Finding the biaxial strain in the (001) plane at which Ba3Al2Si2 (Immm) reaches a chosen mean nearest-neighbour distance

For Ba3Al2Si2 (Immm), the question is what biaxial strain in the (001) plane gives a mean nearest-neighbour distance of 2.949 Å, within 0.002 Å. Runs at different settings were calculated in UPET 0.3.1 with PET-OMAD-S. It should be kept in mind that runs are possible only at -1, -0.5, 0, +0.5 and +1 %.

The value at −1 %, the first setting tried, is 2.914 Å. The current result is too low. From physics it is known that stretching a crystal usually moves its atoms apart. Following this, the next run used −0.5 % and gave 2.923 Å. Following a straight line through the last two points, the target should be reached at about +0.94 %. At +1 %, the closest setting available, the result is 2.950 Å. This meets the target of 2.949 Å within the tolerance, and the search ends.